This search covers 12 crystals of four elements. The target is a mean nearest-neighbour distance of 2.615 Å, within 0.030 Å, calculated with HSE06 in VASP for one candidate at a time. The following table lists the mean atomic mass of each candidate, which is already known.

| candidate | structure | mean atomic mass (u) |
|---|---|---|
| Li8TiSnO8 | Amm2 | 19.4 |
| ZnCd3Se3S | Amm2 | 83.9 |
| InCuSi2O6 | R3 | 33.1 |
| Mg2InCuS4 | I-42m | 44.4 |
| MgZnCd2Te4 | Pm | 103.1 |
| GaCd2AgSe4 | I-42m | 89.8 |
| Sc3Ga3WO12 | R3 | 37.9 |
| Al2Ag2SO3 | C2 | 43.7 |
| GaInAsP | Pmm2 | 72.6 |
| MgGeAsP | I2_12_12_1 | 50.7 |
| TaVBi2O8 | P2/c | 64.8 |
| Ga2TeSeS | Cc | 75.6 |

Previous calculations on crystals of four elements show a tendency for the mean nearest-neighbour distance to be larger when the mean atomic mass is higher, and this informs the selection.

The search begins with Al2Ag2SO3. Its mean nearest-neighbour distance is calculated as 1.987 Å. Since the result is too low, GaCd2AgSe4 is chosen next for its higher mean atomic mass of 89.8 u. The result is 2.513 Å. A straight line through the last two results puts the target at a mean atomic mass of about 98.7 u. Of the candidates left, MgZnCd2Te4 comes nearest (103.1 u), and it gives 2.741 Å. The search ends here without a match. On the results so far and the rule guiding the search, the sought crystal should have a mean atomic mass between 89.8 u and 103.1 u, but none of the untried candidates falls in that range. The nearest result was that of GaCd2AgSe4, at 2.513 Å.